## Finding the biaxial strain in the (100) plane that gives CaZrPd4P4 (C2/m) a chosen strain normal to the plane

For CaZrPd4P4 (C2/m), the strain normal to the plane should reach 0.6 %, within 0.1 %. The biaxial strain in the (100) plane needed is found with PBE in VASP 6.6.1. Calculations are available only at -1, -0.5, +0.5 and +1 %.

The first run, at +1 %, gives -1.1 %. So far the result is too low, and a crystal that is stretched in a plane usually gets thinner across it. The search therefore continues with -0.5 %, giving 0.6 %. This meets the target of 0.6 % within the tolerance after two runs.